Search over shear strain between [1-100] and [11-20] for a given band gap in MgCd3Se3S (R3m)

For MgCd3Se3S (R3m), the shear strain between [1-100] and [11-20] that gives a band gap of 0.720 eV, within 0.009 eV, is sought here with PBEsol in VASP 6.6.1. Calculations can be carried out only at the following settings: 0, +1.8, +3.6 and +5.4 %.

The first run, at 0 %, gives 0.832 eV. With the first run at the end of the available range and its result too high, all remaining candidates lie on one side. +1.8 % is tried next and gives 0.791 eV. A straight line through the last two runs reaches the target at about +4.9 %. The nearest available setting is +5.4 %, which gives 0.701 eV. Between +1.8 % and +5.4 % the target is crossed, so a run at +3.6 % follows, giving 0.747 eV. No setting meets the tolerance. The target of 0.720 eV lies between the results for +3.6 % and +5.4 %, which are neighbouring settings, but neither result is close enough. The closest is +5.4 %, with 0.701 eV. A straight line between the two results reaches the target at about +4.7 %.